I have 13 films that contain aluminium to choose from and want one with an ionisation energy of 5.585 eV, within 0.100 eV. The ionisation energy is calculated with PBE in VASP, candidate by candidate. The crystal structures used here had already been relaxed with PBEsol. From earlier calculations I already know the band gap of each candidate:

| candidate | crystal structure | film | band gap (eV) |
|---|---|---|---|
| AlBPN(010) | Cm | 6.1 Å | 1.232 |
| ScAlIn2N4(110) | – | 9 Å, Al at the surface | 0.225 |
| Sc2AlGa3N6(10-10) | P31m | 14.8 Å | 2.013 |
| Y3AlN4(11-20) | R-3m | 8.3 Å | 0.545 |
| AlTlSeS(11-20) | R3m | 7.3 Å | 1.193 |
| Al2GaP3(11-20) | P3m1 | 7.7 Å | 1.323 |
| La2ScAlO6(11-20) | R-3 | 11.1 Å | 3.821 |
| AlBN2(11-20) | – | 8 Å, Al at the surface | 2.426 |
| Al5InAs6(010) | Cm | 6.1 Å | 0.302 |
| Al4GeO8(001) | C2/m | 15.1 Å | 2.051 |
| YAlO3(11-20) | P3m1 | 9.9 Å | 3.399 |
| Al3GaO6(11-20) | R-3 | 9.7 Å | 3.164 |
| Al6SeC3S2(10-10) | P31m | 15.5 Å | 1.503 |

Within films that contain aluminium, the earlier data show that a larger band gap usually means a higher ionisation energy. This guides which crystal I look at next.

I begin the search with Al5InAs6(010) and obtain an ionisation energy of 5.305 eV.

The result lies below the target. Next I take Y3AlN4(11-20), with a larger band gap of 0.545 eV, and obtain 2.921 eV.

Contrary to the rule of thumb, Y3AlN4(11-20) takes the value further from the target. Evidently the band gap does not decide everything, and I continue. To bring the value up, I go to a crystal with a larger band gap: YAlO3(11-20) (3.399 eV). It gives 5.894 eV.

From the last two results, a straight line suggests a band gap near 3.102 eV. I take Al3GaO6(11-20), the nearest of those left at 3.164 eV, and obtain 7.347 eV.

The result for Al3GaO6(11-20) moved away from the target, against the rule of thumb, so the band gap is not all that counts. I carry on with the search. Since the value is too high, I choose a crystal with a smaller band gap, namely Al2GaP3(11-20) at 1.323 eV. Its result is 5.636 eV.

The search ends with Al2GaP3(11-20), whose value of 5.636 eV meets the target of 5.585 eV.